Adjusting biaxial strain in the (001) plane to reach a target band gap in HfCdAs2O8 (I-4m2)

At which biaxial strain in the (001) plane does HfCdAs2O8 (I-4m2) have a band gap of 2.809 eV, to within 0.010 eV? Calculations with PBE in CP2K 2026.2 are used to answer this. Before these calculations, all structures were relaxed with PBEsol. At present, the calculations can be carried out at -2.4, -1.6, -0.8 and 0 % only.

The search begins at -2.4 %, which gives 2.700 eV.

Too low at the extreme setting means the remaining settings are all on one side. The next run uses -1.6 % and returns 2.778 eV.

That step went the right way but not far enough, so the next run is at -0.8 %. It gives 2.850 eV.

No available setting gives a result within the tolerance. The target 2.809 eV falls between the results for -1.6 % and -0.8 %, two neighbours, and -1.6 % comes closest at 2.778 eV. Interpolating in a straight line gives about -1.26 %.

For reference, all runs carried out so far are collected here in the order they were made.

\begin{tabular}{lr}
\hline
strain (\%) & band gap (eV) \\
\hline
-2.4 & 2.700 \\
-1.6 & 2.778 \\
-0.8 & 2.850 \\
\hline
\end{tabular}